Biaxial strain in the (001) plane as a means of setting the volume per atom of NaZnF3 (Pnma)

For NaZnF3 (Pnma), we seek the biaxial strain in the (001) plane that brings the volume per atom to 11.87 Å³, allowing a deviation of 0.03 Å³. The values come from VASP calculations with r2SCAN. Calculations are available at -3, -1.5, 0, +1.5 and +3 % and at no other settings.

We begin at -3 %, where the calculation yields 11.18 Å³.

It is known that stretching a crystal usually gives it more volume. Given a value that is too low, the search turns to 0 %, where the result is 11.54 Å³.

According to a straight line through the two most recent results, the target lies at about +2.8 %. Since the nearest setting available is +3 %, the next run is made there and gives 11.87 Å³.

Since this falls within the tolerance, the search is complete.